Target longitudinal speed of sound in crystals of two elements

We look for a longitudinal speed of sound of 5.9 km/s, within 0.1 km/s, among 15 crystals of two elements. Each candidate gets its own PBEsol calculation in VASP 6.6.1.

The table lists the volume per atom of each candidate from earlier calculations.

| candidate | structure | volume per atom (Å³) |
|---|---|---|
| Li2S3 | Cmc2_1 | 18.06 |
| Cd3Pb | Cu3Au type | 23.74 |
| TaAl5 | P6_322 | 15.99 |
| FeF2 | P4_2/mnm | 11.83 |
| Ge3Pb | P-4m2 | 26.98 |
| V2O3 | R-3m | 18.12 |
| Ca3Bi2 | P-3m1 | 33.78 |
| CsNa2 | P6_3/mmc | 53.93 |
| AgBr | wurtzite | 28.89 |
| AuSn | Cmmm | 21.18 |
| GeTe | R3m | 26.23 |
| Ta3Fe | Fm-3m | 15.60 |
| AuPd3 | Cmmm | 15.14 |
| Ni3Ru | Cu3Au type | 11.14 |
| Zn6Mo | Fm-3m | 15.59 |

We rely on a trend seen in crystals of two elements. There, the longitudinal speed of sound is mostly lower when the volume per atom is larger. The trend applies only to crystals of two elements.

First comes Zn6Mo. The calculated longitudinal speed of sound is 4.9 km/s. The result is below the target, so we pick a crystal with a smaller volume per atom. This is Ni3Ru, with 11.14 Å³. It yields 6.3 km/s. A straight line through the two latest results hits the target at a volume per atom of roughly 12.41 Å³. The best match left is FeF2 with 11.83 Å³. Its value is 6.0 km/s. Its result lies within the tolerance of the target value, 5.9 km/s. This crystal is the one sought.